This section shows how to search a set of 17 crystals that contain chromium for a maximum zone-centre phonon frequency without LO shift of 200 cm⁻¹, within 30 cm⁻¹. The maximum zone-centre phonon frequency without LO shift of each candidate is calculated in turn with PET-OMat-S in UPET. The table below lists the bulk modulus of each candidate, as known from earlier calculations.

```
candidate   structure  bulk modulus (GPa)
CrAu7           Fm-3m                  85
CrCdTe2           R3m                  38
CrFeTe2          Imm2                  41
V3Cr3Ga2         Pmm2                 163
CrMoB8           C2/m                 256
TiCrAlC        P6_3mc                 141
HfCrAlC        P6_3mc                 142
Nb3CrC2N2          Cm                 293
HfCrSiC           R3m                 161
HfCr4C5          R-3m                 230
NbCrP8             C2                 113
Cr4AlSnC2       P-6m2                 142
CrOsW2O12        Imm2                 145
Zr2CrMo5N8       P2/m                 284
HfCrN2          P-3m1                 223
KNaCr2F8         Immm                  39
CrFeO3            R32                 193
```

It helps to know a trend seen in earlier results for crystals that contain chromium: a higher bulk modulus usually comes with a higher maximum zone-centre phonon frequency without LO shift. We rely on this trend when picking candidates.

A first calculation is made for TiCrAlC. The result is 676 cm⁻¹. The result exceeds the target. Following the rule of thumb, we move to a lower bulk modulus and calculate CrCdTe2, whose bulk modulus is 38 GPa. The result is 193 cm⁻¹. This crystal meets the target within the tolerance, which concludes the search.